We want to find the biaxial strain in the (110) plane at which Cu2HgGeS4 (I-42m) has a density of 5.679 g/cm³, give or take 0.006 g/cm³. The runs use PET-OMAD-S in UPET 0.3.1. We can run the calculation at -1, -0.5, 0, +0.5 and +1 %, and at no other setting.

Our starting point is +1 %, which gives 5.582 g/cm³. The result so far is too low, and stretching a crystal usually lowers its density. On that basis the search continues with 0 %, which returns 5.646 g/cm³. A straight line through the last two runs reaches the target at about −0.52 %. The nearest available setting is −0.5 %, which gives 5.677 g/cm³. This is within the tolerance, so the search ends here.